### Search over strain along [001] under uniaxial stress for a target effective hole mass of Ta2O5 (Pmmn)

The effective hole mass of Ta2O5 (Pmmn) should reach 2.064 mₑ within 0.030 mₑ. The strain along [001] under uniaxial stress is varied to find the point. Method: GLLB-SC, program: GPAW. The input structures had been relaxed with PBEsol first. The choice is limited to -3, -1.5, 0 and +3 %. Runs at other settings are not possible.

First setting 0 %. The value comes out as 2.580 mₑ. This is too high. One run does not show which way to go, so a second run is made at +3 %. It gives 2.743 mₑ.

The value moved away from the target. −3 %, on the other side, gives 2.076 mₑ. The value is within the tolerance. The target was 2.064 mₑ. Runs made: three runs.